The goal is a volume per atom of 11.80 Å³ for SrTiO3 (cubic perovskite), within 0.02 Å³. We change the biaxial strain in the (001) plane and calculate the volume per atom with PET-OMAD-S, using UPET. The available settings are 0, +0.5, +1 and +1.5 %. No other values can be used.

The search starts at +0.5 %, with a result of 11.85 Å³.

The value so far is too high. Since stretching a crystal usually gives it more volume, we move to 0 %. It gives 11.77 Å³. The closest result is 11.77 Å³, from 0 %. It is still outside the tolerance. The target 11.80 Å³ lies between the results for the neighbours 0 % and +0.5 %. A straight line between these results crosses the target at about +0.19 %.